Calculations with PBEsol in GPAW are carried out at several values of the biaxial strain in the (0001) plane until the density of Mn2Te3 (R-3c) lies within 0.020 g/cm³ of 7.542 g/cm³. Results can be obtained at -1.6, -0.8, 0, +0.8 and +1.6 % and at no other setting.

The search begins at 0 %, which gives 7.587 g/cm³. The last value was too high, and stretching a crystal usually lowers its density. Accordingly, +0.8 % is tried next and yields 7.501 g/cm³. Between the adjacent settings 0 % and +0.8 % the result passes through the target of 7.542 g/cm³, but neither value is within the tolerance. The best available is +0.8 %, at 7.501 g/cm³. By linear interpolation the target would be reached at about +0.42 %.